Below, the pressure is varied for MgTe (P6_3mc) until its density lies within 0.02 g/cm³ of 3.89 g/cm³. The calculations were done in SIESTA 5.4.2 with PBE. Results can be looked up for the settings 0, 1.5, 3 and 4.5 GPa, but not for any intermediate setting.

At 0 GPa, the first run gives 3.61 g/cm³. The value so far is too low. Since pressure raises the density, the next run moves to 1.5 GPa, which gives 3.75 g/cm³. A linear estimate from the last two runs puts the target near 3.0 GPa. We use the closest available setting, 3 GPa, and get 3.88 g/cm³. This is within the tolerance, so the search stops here.